The strain normal to the plane of InGaZnO4 (R3m) was to be brought to -0.690 %, within 0.100 %, by choosing the biaxial strain in the (0001) plane. Each run used r2SCAN in the unnamed code. Runs were possible only at -1.5, -0.75, +0.75 and +1.5 %.

At +1.5 %, the first run gave -1.467 %.

The last value came out too low. As a crystal that is stretched in a plane usually gets thinner across it, the appropriate side was clear, and +0.75 % produced -0.739 %.

This was within the tolerance, and the search for -0.690 % ended after two runs.